Among 12 crystals of three elements, one with a maximum zone-centre phonon frequency without LO shift of 634 cm⁻¹ (tolerance 20 cm⁻¹) is sought. Each candidate is calculated separately, LDA in Quantum ESPRESSO 7.5.

Each candidate's mean nearest-neighbour distance is already known from earlier calculations, as listed below.

| candidate | mean nearest-neighbour distance (Å) |
|---|---|
| AlCuO2 (P6_3/mmc) | 1.85 |
| YScN2 (P4/mmm) | 2.32 |
| BaSnO3 (cubic perovskite) | 2.22 |
| Na3ClO (Pm-3m) | 2.38 |
| Co2IrSi3 (P4/mmm) | 2.38 |
| BaZrO3 (cubic perovskite) | 2.25 |
| YTlS2 (R-3m) | 2.81 |
| GeSeS (P3m1) | 2.46 |
| NaAu3S2 (Fd-3m) | 2.47 |
| CaHF (half-Heusler) | 2.30 |
| KLaO2 (R-3m) | 2.52 |
| H4NF (P6_3mc) | 1.15 |

The choice of candidates follows a trend seen earlier for crystals of three elements. Those with a larger mean nearest-neighbour distance mostly have a lower maximum zone-centre phonon frequency without LO shift.

The search starts at AlCuO2, which gives a maximum zone-centre phonon frequency without LO shift of 862 cm⁻¹. The result is too high. Moving to a larger mean nearest-neighbour distance, BaSnO3 at 2.22 Å gives 638 cm⁻¹. This crystal matches the target within the tolerance, which ends the search after two runs.